A formation energy of −0.614 eV/atom, to within 0.020 eV/atom, is sought among 8 crystals that contain tantalum. One candidate at a time is calculated with PBE+D3(BJ) in the unnamed code.

For each candidate, the mean nearest-neighbour distance from earlier calculations is given in the table below.

```
candidate,structure,mean nearest-neighbour distance (Å)
Ta3VSeS7,P3m1,2.449
TaReTeS3,P3m1,2.479
TaSn2Se2S4,P3m1,2.573
TaSn2Se3S3,Cm,2.566
TaWTe2S2,P-6m2,2.601
TaBiSe2O2,P3m1,2.418
TaS2,CdI2 type,2.466
Ta2WMoS8,Cm,2.421
```

For crystals that contain tantalum, a higher formation energy has mostly been found together with a larger mean nearest-neighbour distance in earlier results, and candidates are chosen on this basis.

The first candidate is Ta3VSeS7, and its formation energy comes out as −1.080 eV/atom. Too low a value calls for a larger mean nearest-neighbour distance, and TaWTe2S2, with 2.601 Å, is calculated next, yielding −0.621 eV/atom. The crystal looked for is thus identified, its result matching the target of −0.614 eV/atom.